The target is an effective electron mass of 0.63 mₑ, within 0.01 mₑ, among 11 crystals that contain copper. Calculations with GFN1-xTB in tblite were done for one candidate at a time. Values of the minimum direct gap from earlier calculations are available for all the candidates and are listed in the table.

```
candidate,structure,minimum direct gap (eV)
Cu2HgBr4,I-42m,2.5
CuAg3I4,R-3m,1.6
CuAgBr2,R3m,2.1
Cu5AgI6,Pm,2.6
CuAg3Cl4,R-3m,0.8
CuI,zinc blende,2.7
Cu3BrCl2,Immm,1.5
Cu2IBr,Pmc2_1,2.4
CuAg3Br4,R-3m,1.3
CuCl,zinc blende,1.8
CuAgBr2,P3m1,2.1
```

For crystals that contain copper, earlier results suggest that a larger minimum direct gap usually goes with a smaller effective electron mass. This trend helped to decide which candidate to try next.

1. The search started with Cu3BrCl2, giving an effective electron mass of 0.27 mₑ.
2. The value is below the target, so the next candidate has a smaller minimum direct gap. This is CuAg3Cl4 (0.8 eV), which gives 0.63 mₑ.

This is within the tolerance, so this crystal is the one that was being looked for.